### Log: density of NaSbO3 (Cmcm) as a function of strain along [010] under uniaxial stress

Question for this entry: at which strain along [010] under uniaxial stress does the density of NaSbO3 (Cmcm) come to 5.589 g/cm³ (within 0.007 g/cm³)? I answer it with PBEsol runs in VASP 6.6.1. My runs have to be done at one of -2, -1, 0, +1 and +2 %.

I started at 0 % and got 5.522 g/cm³. The current value is too low, and stretching a crystal usually lowers its density. That points me to -2 %, which came out at 5.591 g/cm³. That matches 5.589 g/cm³ within tolerance. Done.